At which biaxial strain in the (001) plane does the band gap of In2SiGeO7 (Cm) come to 2.470 eV, within 0.010 eV? This is determined with PBEsol in Quantum ESPRESSO 7.5. The accessible settings are limited to 0, +0.8, +1.6 and +2.4 %.

A first run at +2.4 % gives 2.226 eV.

The value from the first run, made at an extreme setting, is below the target. The search therefore moves to the settings on one side, starting with +0.8 %, which gives 2.396 eV.

A straight line through the last two runs reaches the target at about +0.10 %. The nearest available setting, 0 %, gives 2.474 eV.

The target of 2.470 eV is thus met within tolerance, after three runs.